Among crystals of two elements, a crystal with the wanted mean nearest-neighbour distance

The task is to find, among 12 crystals of two elements, a crystal whose mean nearest-neighbour distance lies within 0.0200 Å of 2.6282 Å. Candidates are calculated one after the other with PBE+D3(BJ) in ABINIT.

Each candidate's mean atomic mass is known beforehand and is shown in the following table.

```json
[
  {"candidate": "InSe", "structure": "P6_3/mmc", "mean atomic mass (u)": 97},
  {"candidate": "SiC7", "structure": "P-43m", "mean atomic mass (u)": 14},
  {"candidate": "Sb2S3", "structure": "R-3m", "mean atomic mass (u)": 68},
  {"candidate": "CsBr", "structure": "CsCl type", "mean atomic mass (u)": 106},
  {"candidate": "CdS", "structure": "zinc blende", "mean atomic mass (u)": 72},
  {"candidate": "InS", "structure": "R3m", "mean atomic mass (u)": 73},
  {"candidate": "HgSe", "structure": "P3_221", "mean atomic mass (u)": 140},
  {"candidate": "SiS2", "structure": "CdI2 type", "mean atomic mass (u)": 31},
  {"candidate": "BiCl3", "structure": "C2/m", "mean atomic mass (u)": 79},
  {"candidate": "SnS2", "structure": "CdI2 type", "mean atomic mass (u)": 61},
  {"candidate": "ZnS", "structure": "zinc blende", "mean atomic mass (u)": 49},
  {"candidate": "SnSe2", "structure": "Ibam", "mean atomic mass (u)": 92}
]
```

The search is guided by earlier results for crystals of two elements, in which those with a higher mean atomic mass mostly also have a larger mean nearest-neighbour distance.

Starting with BiCl3, the calculation gives 2.7423 Å.

The result is too high. Turning to a lower mean atomic mass, the next candidate is CdS (72 u), which gives 2.5352 Å.

This is too low, so a crystal with a higher mean atomic mass is next: InS, whose mean atomic mass is 73 u. It gives 2.5364 Å.

For reference, the mean atomic mass sought lies in the interval from 73 u to 79 u, as follows from the results so far and the rule used to choose candidates. The untried candidates all lie outside this interval. The search therefore closes without a match, and the closest computed value is 2.5364 Å, for InS.